I looked for the pressure at which the mean nearest-neighbour distance of Li2TaSbO6 (P4/m) hits 2.0516 Å (tolerance 0.0020 Å), using PBE in VASP. Runs are only available at 0, 3, 6 and 12 GPa.

A first run at 12 GPa gives 2.0195 Å.

Pressure usually brings the atoms closer together. With the current value too low, that points to 3 GPa, and the run there gives 2.0508 Å.

Close enough to 2.0516 Å, so that ends the search after two runs.